Looking through crystals that contain hafnium for a given Fermi velocity

We have 11 crystals that contain hafnium and want one whose Fermi velocity is 2.3 ×10⁵ m/s, give or take 0.3 ×10⁵ m/s. We calculate the Fermi velocity for one candidate after another with revTPSS in VASP. The structures we start from come out of an earlier relaxation with PBEsol, not with the method used here.

Here is the mean atomic mass for all the candidates, known before we begin:

| candidate | structure | mean atomic mass (u) |
|---|---|---|
| SrHfBr2 | P-3m1 | 106 |
| Hf3Zn | Pmm2 | 150 |
| HfMoC2 | P4/mmm | 75 |
| HfNbCN | R3m | 74 |
| HfCoSi | half-Heusler | 89 |
| Hf2NiCu | Amm2 | 120 |
| ZrHfCN | P4/mmm | 74 |
| HfMoC2 | R-3m | 75 |
| ZrHfCN | R3m | 74 |
| HfCrC2 | P4/mmm | 64 |
| HfWN2 | P-6m2 | 98 |

For crystals that contain hafnium, earlier results tell us something useful: when the mean atomic mass is higher, the Fermi velocity is mostly lower. So we let the mean atomic mass steer the search.

1. We try HfNbCN first and find 7.0 ×10⁵ m/s.
2. That lands too high. We choose Hf2NiCu, which has a higher mean atomic mass of 120 u, and get 2.2 ×10⁵ m/s.

So this is the crystal we are looking for, and we stop after two runs.